We look for the strain along [0001] under uniaxial stress that brings the minimum optical phonon frequency of CuPt (R-3m) to 95.61 cm⁻¹, within 1.00 cm⁻¹, using SevenNet-0 calculations in SevenNet 0.13.0. Only the settings 0, +1.5, +3 and +4.5 % are available for runs.

First run: 0 %, giving 104.57 cm⁻¹. Since the first run sat at one end of the range and came out too high, only the settings on the opposite side are left. +1.5 % is next and gives 95.26 cm⁻¹. That is within the tolerance. The search stops here, after two runs. Interpolating between the runs gives about +1.44 % for exactly 95.61 cm⁻¹.